Which of 8 films that contain calcium has an ionisation energy of 4.5 eV, within 0.1 eV? To answer this, we calculated the ionisation energy of the candidates one at a time, with LDA in GPAW 26.7.0. Before these calculations, the crystal structures had been relaxed with PBEsol. The band gap of each candidate is known from earlier calculations and is listed in the table below.

\begin{tabular}{lrrr}
\hline
candidate & crystal structure & film & band gap (eV) \\
\hline
BaCaTe2(110) & – & 10 Å, Ca at the surface & 1.470 \\
Ca2ZrGeB2P2(100) & – & 8 Å, Zr at the surface & 0.284 \\
CaMgO4(001) & P2\_1/c & 5.2 Å & 3.100 \\
CaLiGaAs2(11-20) & P3m1 & 6.2 Å & 0.659 \\
CaCl2(001) & – & 10 Å, Ca at the surface & 4.857 \\
CaLiAlF6(11-20) & P312 & 10.0 Å & 6.170 \\
Ca2HN(11-20) & P-3m1 & 10.4 Å & 0.949 \\
Ba2Ca3Cl10(001) & – & 10 Å, Ba at the surface & 4.075 \\
\hline
\end{tabular}

Since earlier work on films that contain calcium found that a larger band gap usually accompanies a higher ionisation energy, the candidates were chosen with this in mind.

1. The first candidate was CaMgO4(001), whose ionisation energy came out as 5.0 eV.
2. The result was too high. We therefore chose a candidate with a smaller band gap, BaCaTe2(110) with 1.470 eV, and obtained 4.8 eV.
3. Since the value lay above the target, the next candidate was CaLiGaAs2(11-20), which has a smaller band gap of 0.659 eV, and its calculation returned 4.6 eV.

This is the crystal that was sought, so the search ended here after three runs.